## Finding the pressure that gives Sc2Sn2O7 (Fd-3m) the wanted volume per atom

I looked for the pressure at which Sc2Sn2O7 (Fd-3m) has a volume per atom of 11.313 Å³, allowing 0.030 Å³ either way, using PBEsol in GPAW 26.7.0. Please keep in mind that the runs are restricted to 0, 3, 6 and 12 GPa.

The starting point was 0 GPa, where the result was 11.649 Å³. It is known that pressure lowers the volume per atom. As the value was too high, the next run used 3 GPa, and the result was 11.470 Å³. Drawing a straight line through the last two results, one arrives at about 5.6 GPa. The closest setting available is 6 GPa, and it gave 11.302 Å³. As this is within the tolerance, no further runs were needed. The search took three runs in total.